This search runs through 13 crystals that contain lead, one calculation at a time, until one has a band gap of 0.495 eV, within 0.090 eV. All calculations use r2SCAN in VASP. These calculations start from structures that had already been relaxed, using PBEsol rather than the method applied here.

Each candidate comes with a known mean atomic mass, as listed here.

```
candidate	mean atomic mass (u)
AuPb2 (I4/mcm)	203.8
SnPbTeSe (Pm)	133.1
ZrSn2PbO6 (Fm-3m)	63.2
ZnPdPb2 (Pmm2)	146.5
Hf2Ni2SiPb (P-4m2)	118.3
Mg2ZnPbTe4 (Cm)	103.9
ZrTi2Pb3O9 (Cmm2)	63.5
TaFePb2O6 (Fm-3m)	74.7
HfGe3Pb5C3 (P3m1)	122.4
Si3Pb3N8 (Pm)	58.4
LiPbBO4 (I-4)	41.3
CaCuPbO4 (I4mm)	53.5
MgPb2Se2S (Immm)	104.8
```

Among crystals that contain lead, a higher mean atomic mass has mostly gone together with a smaller band gap in earlier results, and the search makes use of this. For AuPb2, tried first, the band gap is 0.000 eV. Since the value falls short, the search moves to ZnPdPb2, whose mean atomic mass of 146.5 u is lower. It gives 0.000 eV. To bring the value up toward the target, we take HfGe3Pb5C3, with a lower mean atomic mass of 122.4 u. Its result is 0.000 eV. The last result lies below the target, which calls for a lower mean atomic mass. The candidate MgPb2Se2S, at 104.8 u, yields 0.943 eV. Following a straight line through the latest pair of results gives a mean atomic mass of about 113.2 u. At 118.3 u, Hf2Ni2SiPb is the closest candidate left, and it gives 0.522 eV. This is close enough to the target of 0.495 eV, so this crystal is the one the search was looking for, found after five runs.